Runs with r2SCAN+D3(BJ) in VASP 6.6.1 were carried out on Bi2Sb2Te3S3 (Cm) to find the share of Te replaced by Se that gives a lattice parameter a of 7.0218 Å, within 0.0100 Å. The runs are limited to 0, 16.7, 66.7, 83.3 and 100 %, and no other settings can be calculated.

A first run was made at 83.3 %, giving 6.9918 Å.

A second run at 66.7 % was needed, because the value was too low and one run alone gives no direction. It yielded 7.0184 Å. This meets the target of 7.0218 Å: at 66.7 %, 7.0184 Å was obtained, after two runs in all.